Among 12 crystals of space group P6_422, one with a formation energy of 0.500 eV/atom, within 0.060 eV/atom, is sought. The formation energy is calculated for one candidate after another with PBE in VASP 6.6.1.

The mean atomic mass of each candidate is already known and is listed below.

| candidate | mean atomic mass (u) |
|---|---|
| WSi2 | 80.0 |
| BSbO4 | 32.8 |
| CrSi2 | 36.1 |
| WSn2 | 140.4 |
| MgCo3C2 | 37.5 |
| MoSn2 | 111.1 |
| MgNi3B2 | 37.0 |
| MgMn2NiB2 | 35.7 |
| SnO2 | 50.2 |
| MgNi3C2 | 37.4 |
| VSi2 | 35.7 |
| TaSi2 | 79.0 |

For crystals of space group P6_422, a higher mean atomic mass has mostly been found together with a higher formation energy. The next candidate is chosen on this basis.

1. For MgMn2NiB2, taken first, the formation energy is found to be −0.174 eV/atom.
2. As the value is too low, TaSi2 is calculated next, its mean atomic mass being higher at 79.0 u. The result is −0.473 eV/atom.
3. Against the rule of thumb, the result for TaSi2 lies further from the target, so other factors besides the mean atomic mass must play a role. The search continues. As the value is too low, WSn2 is calculated next, its mean atomic mass being higher at 140.4 u. The result is 0.519 eV/atom.

The target value of 0.500 eV/atom is reached with this crystal, after three runs in total.